### Adjusting share of Y replaced by Sc to reach a target lattice parameter a for Y3AlGaIn3N8 (Cm)

This search looks for the share of Y replaced by Sc at which the lattice parameter a of Y3AlGaIn3N8 (Cm) equals 21.22 Å within 0.03 Å. Each run is a PET-OMAD-S calculation in UPET. In this workflow I am limited to the settings 0, 33.3, 66.7 and 100 %.

I start at 33.3 %, which gives 21.01 Å. The value is below the target. With a single run I cannot tell which direction raises it, so I try 66.7 % next and get 20.85 Å. The last change made things worse, so I switch to 0 % on the opposite side. The result is 21.23 Å. The search is complete after three runs, as the result falls within the tolerance.